# Locating a wanted bulk modulus among elemental crystals

To find a bulk modulus of 217.35 GPa, within 20.00 GPa, among 10 elemental crystals, we evaluate the candidates one at a time with GFN1-xTB in tblite.

Earlier calculations supply the volume per atom for all candidates, and the table below lists them.

```
candidate      volume per atom (Å³)
Ru (fcc)                      14.06
Ge (Ia-3)                     22.57
Sn (P6_3/mmc)                 34.46
Pd (fcc)                      15.82
C (I4/mmm)                     5.86
C (diamond)                    5.57
Ir (hcp)                      15.40
Ge (P4_32_12)                 22.37
Pd (hcp)                      15.87
Ag (hcp)                      18.91
```

The choice follows a trend from earlier results for elemental crystals: those with a larger volume per atom mostly have a lower bulk modulus.

The search starts with C (diamond), whose bulk modulus comes out at 530.11 GPa. The value lies above the target, and Ge (P4_32_12), with a larger volume per atom of 22.37 Å³, comes next. The calculation yields 59.06 GPa. A linear estimate calls for a volume per atom of about 16.72 Å³. The nearest candidate still untried is Pd (hcp), at 15.87 Å³, and its result is 149.23 GPa. From the last two results, a linear estimate places the target at a volume per atom of about 10.96 Å³. We choose Ru, whose volume per atom of 14.06 Å³ is nearest, and obtain 213.59 GPa. This crystal fits the target of 217.35 GPa, and the search concludes after four runs in total.